Among 12 films that contain oxygen, one is sought whose ionisation energy is 6.624 eV, within 0.200 eV. Each candidate is calculated in turn, using PBEsol in Quantum ESPRESSO 7.5. The table below lists the band gap of each candidate. These values come from earlier calculations.

| candidate | crystal structure | film | band gap (eV) |
|---|---|---|---|
| Ti2N2O(010) | Cc | 5.1 Å | 1.75 |
| ZrSiO4(100) | I-4m2 | 5.6 Å | 3.23 |
| ZrO2(100) | P4_2/mnm | 9.7 Å | 3.97 |
| YTaO4(010) | P2_1/c | 4.9 Å | 4.33 |
| Zr2N2O(001) | – | 8 Å, O at the surface | 1.68 |
| Zn2GeO4(110) | I-42d | 5.0 Å | 2.46 |
| K3S2Cl3O7(010) | – | 8 Å, S at the surface | 3.40 |
| Mg2ZnSnO4(110) | I4mm | 10.9 Å | 1.71 |
| TaBiO4(110) | I4_1/amd | 10.5 Å | 3.05 |
| BaO(110) | rock salt | 9.8 Å | 1.44 |
| ZrHfO4(001) | P2_1 | 15.7 Å | 2.26 |
| Bi2O3(001) | Pccn | 8.4 Å | 1.71 |

Earlier work on films that contain oxygen gives a rule. A larger band gap mostly means a higher ionisation energy. The search follows this rule. The first candidate is YTaO4(010). Its ionisation energy comes out as 7.648 eV. This is too high. So the next candidate should have a smaller band gap. It is ZrO2(100), with a band gap of 3.97 eV. It gives 7.597 eV. This lies above the target. A crystal with a smaller band gap is tried next: K3S2Cl3O7(010), at 3.40 eV. The result is 6.162 eV. The search ended without a match. From the results so far and the search rule, the wanted crystal should have a band gap between 3.40 eV and 3.97 eV. None of the untried candidates lies in that range. The closest result was that of K3S2Cl3O7(010), with 6.162 eV.